Search for a target effective electron mass among crystals of two elements

Which of 8 crystals of two elements has an effective electron mass of 0.70 mₑ, within 0.02 mₑ? To answer this, the effective electron mass is calculated for one candidate at a time with PBEsol in VASP. The calculations start from structures previously relaxed with PBE. Values of the minimum direct gap, taken from earlier calculations, are shown for every candidate in the table.

\begin{tabular}{lr}
\hline
candidate & minimum direct gap (eV) \\
\hline
SnC (P6\_3mc) & 0.663 \\
GeO2 (P4\_12\_12) & 3.040 \\
Si3N4 (P31c) & 4.573 \\
ZnS (P6\_3mc) & 1.899 \\
SiO2 (P4\_12\_12) & 5.483 \\
GaN (wurtzite) & 1.673 \\
BeF2 (P3\_121) & 8.329 \\
MgTe (wurtzite) & 2.255 \\
\hline
\end{tabular}

Among crystals of two elements, a larger minimum direct gap has mostly gone with a larger effective electron mass in earlier results. The choice of candidate follows this. Calculation begins with GeO2, which gives 0.47 mₑ. A larger minimum direct gap is needed after this low result, and Si3N4, at 4.573 eV, is calculated next, giving 0.70 mₑ. Since its value falls within the tolerance, this crystal is the one sought.